Search among elemental crystals for a target elastic constant C44

Calculations with PET-OMat-S in UPET are made for one candidate at a time, to find which of 10 elemental crystals has an elastic constant C44 of 75 GPa within 5 GPa. The table below lists the volume per atom of the candidates as known from earlier calculations.

| candidate | structure | volume per atom (Å³) |
|---|---|---|
| Ir | hcp | 14.565 |
| Bi | fcc | 31.183 |
| Mg | P6_3/mmc | 22.764 |
| Sr | fcc | 54.862 |
| Cr | bcc | 11.574 |
| Si | diamond | 20.423 |
| Er | fcc | 30.414 |
| Fe | fcc | 10.332 |
| Ni | fcc | 10.765 |
| V | bcc | 13.435 |

The choice is guided by earlier results for elemental crystals, in which those with a larger volume per atom mostly have a lower elastic constant C44.

As the first candidate, Er is calculated, and its elastic constant C44 comes out as 28 GPa. Too low a value is obtained, so the search moves to a smaller volume per atom. For Si, with 20.423 Å³, the result is 72 GPa. The crystal sought is thus found after two runs.